Using UPET 0.3.1 with PET-OMAD-S, the mean nearest-neighbour distance was computed candidate by candidate to find which of 10 crystals that contain molybdenum comes to 2.15 Å within 0.02 Å.

For each candidate, the known mean atomic mass is given in the following table.

| candidate | mean atomic mass (u) |
|---|---|
| Mo2SbS2 (P2_1/m) | 75.6 |
| WMoS6 (P4/mmm) | 59.0 |
| TaWMo2Si8 (I-4m2) | 65.1 |
| ZrMoP2 (Imm2) | 62.3 |
| HfMoCO (P3m1) | 75.6 |
| CaMo2PbO8 (I-4) | 47.3 |
| Ru6WMo (P-6m2) | 110.8 |
| WMoC2 (P-3m1) | 76.0 |
| TaMo (CsCl type) | 138.4 |
| TaAl2W3Mo2 (C2) | 122.3 |

In earlier results for crystals that contain molybdenum, a higher mean atomic mass usually came with a larger mean nearest-neighbour distance. Candidates were selected with this in mind.

First in line is ZrMoP2, yielding 2.50 Å. Too high. A crystal with a lower mean atomic mass is chosen, CaMo2PbO8 (47.3 u), and gives 1.90 Å. Next, WMoS6 is chosen, since its mean atomic mass of 59.0 u lies nearest to 53.5 u, where a straight line through the last two results meets the target. It gives 2.32 Å. At the end of the search, no candidate matched. The results so far, combined with the rule that guided the selection, narrow the expected mean atomic mass to values between 47.3 u and 59.0 u. No candidate left untried falls within these bounds. The closest result, 2.32 Å, was obtained for WMoS6 over three runs in total.